This page tracks a search through 9 crystals that contain phosphorus for a minimum direct gap of 1.00 eV within 0.07 eV, with each candidate calculated separately in GPAW 26.7.0 at the TASK level. Structure relaxation was done separately with r2SCAN before the calculations shown here.

Below, each candidate is shown with its mean atomic mass, known beforehand.

```json
[
  {"candidate": "K2Mg2SbP", "structure": "P4mm", "mean atomic mass (u)": 47},
  {"candidate": "Zn2Sn2SbAsP2", "structure": "P1", "mean atomic mass (u)": 78},
  {"candidate": "Ga2AsP", "structure": "P3m1", "mean atomic mass (u)": 61},
  {"candidate": "Ca2ZnP2", "structure": "I4/mmm", "mean atomic mass (u)": 41},
  {"candidate": "Al6As3P2N", "structure": "P3m1", "mean atomic mass (u)": 39},
  {"candidate": "Ga4SbP3", "structure": "Amm2", "mean atomic mass (u)": 62},
  {"candidate": "AlInP2", "structure": "I-42d", "mean atomic mass (u)": 51},
  {"candidate": "Li3P", "structure": "P6_3/mmc", "mean atomic mass (u)": 13},
  {"candidate": "Al4GaP4N", "structure": "Imm2", "mean atomic mass (u)": 32}
]
```

For crystals that contain phosphorus, earlier results suggest that the mean atomic mass and the minimum direct gap mostly move in opposite directions, so those with a higher mean atomic mass tend to have a smaller minimum direct gap. This guides the choice.

1. Starting with Ga2AsP, the minimum direct gap is 1.73 eV.
2. That is too high, so a crystal with a higher mean atomic mass is next: Zn2Sn2SbAsP2, whose mean atomic mass is 78 u. It gives 0.98 eV.

Since the result agrees with the target value, 1.00 eV, within the tolerance, this is the crystal we wanted.